Target: a lattice parameter a of 6.6447 Å for Li2GeS3 (Cc), to within 0.0200 Å, by varying the share of S replaced by Se. Calculations were done with PBE in the unnamed code. We can carry out calculations at 0, 33.3, 66.7, 83.3 and 100 %, and at no other settings.

We started at 83.3 %, which gives 6.9148 Å.

That is too high, and one run does not show which way to go, so we tried 33.3 % next, which gives 6.7305 Å.

The last two points, joined by a straight line, meet the target at about 10 %. We used 0 %, the nearest setting, which gives 6.6555 Å.

Close enough to 6.6447 Å, so the search is complete.